**Selecting from films with (010) faces that contain oxygen by ionisation energy**

Among 11 films with (010) faces that contain oxygen, one with an ionisation energy of 7.95 eV (tolerance 0.20 eV) is sought. Candidates are calculated one after the other with PBEsol in Quantum ESPRESSO 7.5. The table below gives the band gap of the candidates, as obtained in earlier calculations.

| candidate | crystal structure | film | band gap (eV) |
|---|---|---|---|
| KY2AgO4(010) | C2/m | 3.4 Å | 2.152 |
| TiO2(010) | Pbcn | 8.2 Å | 2.675 |
| Na3In2CoO6(010) | C2/m | 9.4 Å | 0.441 |
| YNbO4(010) | C2/c | 10.9 Å | 3.410 |
| Li2TiO3(010) | C2/c | 4.3 Å | 2.280 |
| AgBiO2(010) | C2/m | 8.8 Å | 1.171 |
| Li2TaNbO6(010) | Amm2 | 6.6 Å | 3.991 |
| SnSiO4(010) | Pc | 10.7 Å | 2.745 |
| TaAlO4(010) | C2/c | 5.0 Å | 3.116 |
| Ti2N2O(010) | Cc | 7.7 Å | 1.725 |
| SiGeO4(010) | Pc | 5.1 Å | 4.229 |

Earlier results for films with (010) faces that contain oxygen show that those with a larger band gap mostly have a higher ionisation energy. This guides the choice of the next candidate.

1. The search begins with SiGeO4(010). Its calculated ionisation energy is 8.28 eV.
2. Since the value is too high, the next candidate is Li2TaNbO6(010), with a smaller band gap of 3.991 eV. Its result is 7.84 eV.

The search is complete after two runs, with this crystal as the result.